## Density of AlGaSbAs (P3m1) as a function of strain along [1-100] under uniaxial stress

At which strain along [1-100] under uniaxial stress does the density of AlGaSbAs (P3m1) equal 4.454 g/cm³, within 0.004 g/cm³? PBE calculations in GPAW are used to answer this. Runs are available at 0, +1.2, +2.4 and +3.6 % and at no intermediate or further settings.

The run at 0 % is the first and gives 4.513 g/cm³.

So far the result is too high. From physics, stretching a crystal usually lowers its density. Accordingly, +1.2 % was run next, and it gave 4.485 g/cm³.

From the last two runs, a linear estimate gives roughly +2.5 %. The next run is therefore at +2.4 %, the nearest possible setting, and gives 4.455 g/cm³.

Since this is close enough to 4.454 g/cm³, the search is complete.